## Screening of crystals that contain cadmium for a set formation energy

Which of 16 crystals that contain cadmium has a formation energy of -0.27 eV/atom, within 0.04 eV/atom? The formation energy is calculated with PBEsol in VASP, one candidate at a time.

The table lists the mean atomic mass of each candidate, which is already known.

| candidate | mean atomic mass (u) |
|---|---|
| In2CdSnSb4 (Cm) | 118.5 |
| MnCd2O4 (I4/mmm) | 49.1 |
| Cd3HgSe3S (R3m) | 100.8 |
| CdCoAs (P4/nmm) | 82.1 |
| Li2CdGe2Sn (R3m) | 65.0 |
| Cd3PbSe2S2 (I4/mmm) | 95.8 |
| CdHgSeS (I-4m2) | 106.0 |
| ZnCd3Se4 (Pm) | 89.8 |
| Cd8Te7Se (Pmm2) | 117.0 |
| Cd5CoO6 (P3m1) | 59.7 |
| AlCdAsSe (R3m) | 73.3 |
| CdWSe4 (Pnc2) | 102.0 |
| Cd2SeS (C2/m) | 84.0 |
| CdPbSe2 (P3m1) | 119.4 |
| CsCdHCO3 (P-6m2) | 43.8 |
| KCd13 (Fm-3c) | 107.2 |

Among crystals that contain cadmium, a higher mean atomic mass has mostly gone with a higher formation energy in earlier results. The search uses this as a guide. CsCdHCO3 is the first candidate. Its formation energy is -1.14 eV/atom. KCd13 follows, as its mean atomic mass of 107.2 u is higher and the last result was too low. The result is -0.06 eV/atom. Drawing a straight line through the last two results points to a mean atomic mass of about 94.9 u. Cd3PbSe2S2, with 95.8 u, is nearest among those left and gives -0.49 eV/atom. Using a straight line through the last two results, the target mean atomic mass is about 101.6 u. Among the remaining candidates CdWSe4 is closest, at 102.0 u, and yields -0.17 eV/atom. A straight line through the last two results puts the target at a mean atomic mass of about 100.1 u. Of those left, Cd3HgSe3S comes nearest (100.8 u), and it gives -0.47 eV/atom. The search ends without a match. Based on the results so far and the rule guiding the search, the wanted crystal should have a mean atomic mass between 100.8 u and 102.0 u, but none of the untried candidates falls in that range. The closest result was that of CdWSe4, at -0.17 eV/atom.